**Finding the biaxial strain in the (0001) plane that gives MoSeS (P6_3mc) a set band gap**

The task: find the biaxial strain in the (0001) plane that gives MoSeS (P6_3mc) a band gap of 1.882 eV, within 0.004 eV. We calculate with PBE0 in PySCF 2.15.1. Before these calculations we relax all structures with PBE+D3(BJ). Only a fixed set of settings is available: 0, +0.8, +1.6 and +2.4 %.

At 0 % the calculation gives 1.890 eV. The first run used a setting at one end of the range and gave a value that is too high. Only settings on one side remain. The next run therefore uses +0.8 %, which gives 1.871 eV. The target of 1.882 eV sits between the results of 0 % and +0.8 %, two adjacent settings. Neither is close enough. So the search stops here. The nearer one is 0 %, which gives 1.890 eV. A straight line between them meets the target at about +0.34 %.